# Finding the share of In replaced by Al that gives InN (zinc blende) a set band gap

Using PBE+D2 in Quantum ESPRESSO 7.5, we searched for the share of In replaced by Al giving a band gap of 1.23 eV for InN (zinc blende), to within 0.20 eV. Only the settings 0, 25, 50, 75 and 100 % were accessible to the calculations.

At 75 %, the first result was 2.45 eV.
The result exceeded the target. To find the direction, a second run followed at 100 %, which gave 3.32 eV.
A linear estimate from the last two runs put the target near 40 %, so we ran at 50 %, the closest setting available. It gave 1.12 eV.
At 50 %, with 1.12 eV, the target of 1.23 eV was met. The search took three runs.

The table below lists all runs described above, in the order in which they were made.

| share replaced (%) | band gap (eV) |
|---|---|
| 75 | 2.45 |
| 100 | 3.32 |
| 50 | 1.12 |